## Setting the band gap of Al2Ga5InSe8 (P3m1) by varying the biaxial strain in the (0001) plane

The aim here is to find the biaxial strain in the (0001) plane at which the band gap of Al2Ga5InSe8 (P3m1) comes to 0.409 eV, within 0.050 eV. Each step is a PBE+D3(BJ) calculation run in VASP 6.6.1. Calculations are available only at -3, -1.5, 0, +1.5 and +3 %, so the answer has to be one of these settings.

The first run, at 0 %, gives 0.885 eV. We are above the target, but one result is not enough to fix the direction. A run at −1.5 % gives 1.098 eV. A straight line through the last two runs reaches the target at about +3.4 %. The nearest available setting is +3 %, which gives 0.309 eV. The target is bracketed by 0 % and +3 %, so we run at +1.5 % next and find 0.584 eV. No available setting meets the tolerance. The neighbouring settings +1.5 % and +3 % bracket 0.409 eV, yet both miss it. +3 % comes closest, with 0.309 eV, and linear interpolation puts the target at roughly +2.5 %.